The task: find the strain along [100] under uniaxial stress at which NiPd2RuSi4 (Pm) has a volume per atom of 13.565 Å³, to within 0.006 Å³. Each run is a PBEsol calculation in VASP. The choice is limited to -2.4, -1.2, 0, +1.2 and +2.4 %, the only settings at which runs can be made.

At 0 %, the first result is 13.493 Å³. So far the result is too low. We know that stretching a crystal usually gives it more volume, so we move to +1.2 % and get 13.526 Å³. A straight line through the last two runs reaches the target at about +2.6 %. The nearest available setting is +2.4 %, which gives 13.562 Å³. So the answer is +2.4 %, where the result is 13.562 Å³. That took three runs.